For NbN (NiAs type), I need the pressure that brings the volume per atom to 10.743 Å³, within 0.030 Å³. The runs use r2SCAN in VASP. I have no settings other than 0, 5, 10, 15 and 20 GPa to work with.

I start at 10 GPa. It gives 10.601 Å³.

Current result: too low. Because pressure lowers the volume per atom, the next setting is 5 GPa. It gives 10.748 Å³.

That meets the target of 10.743 Å³, and I end the search.